This search covers 10 crystals that contain zinc. The target bulk modulus is 165.6 GPa, within 4.0 GPa. Candidates are calculated one after the other with PBEsol in VASP.

Table: mean nearest-neighbour distance for each candidate, from earlier calculations.

```
candidate      structure  mean nearest-neighbour distance (Å)
LaZn5             P6/mmm                               2.6900
LiZnAs      half-Heusler                               2.5472
Zn2Cu3Pd           P-3m1                               2.4713
Zn2HgTe2Se          P3m1                               2.5782
ZnSnO3               R-3                               2.0328
MgZn3Cd2O6          P31m                               1.9957
MgZn4CdO6           P3m1                               1.9853
MgZnCd2Se4            Pm                               2.5232
MgZn3           P6_3/mmc                               2.7094
Zn3Cd3Se5S          P3m1                               2.4889
```

Guide for the search: in earlier results for crystals that contain zinc, the bulk modulus is mostly lower where the mean nearest-neighbour distance is larger.

The first candidate, MgZn3, gives 69.7 GPa.

The last result is too low, so the search moves to a smaller mean nearest-neighbour distance. ZnSnO3 (2.0328 Å) gives 162.8 GPa.

This crystal meets the target. The search is complete.